Choosing the biaxial strain in the (100) plane to tune the mean nearest-neighbour distance of Sc3Al2N5 (C2/m)

We searched for the biaxial strain in the (100) plane that brings the mean nearest-neighbour distance of Sc3Al2N5 (C2/m) to 2.065 Å within 0.002 Å, using PBEsol in VASP 6.6.1. The calculations are limited to -4.5, -3, -1.5 and 0 %.

Starting at 0 %, we obtain 2.102 Å. Because stretching a crystal usually moves its atoms apart, a result that is too high points to −3 %. That run gives 2.085 Å. The step helped but fell short. A run further on, at −4.5 %, gives 2.065 Å. That matches 2.065 Å within tolerance, so the search stops here, after three runs.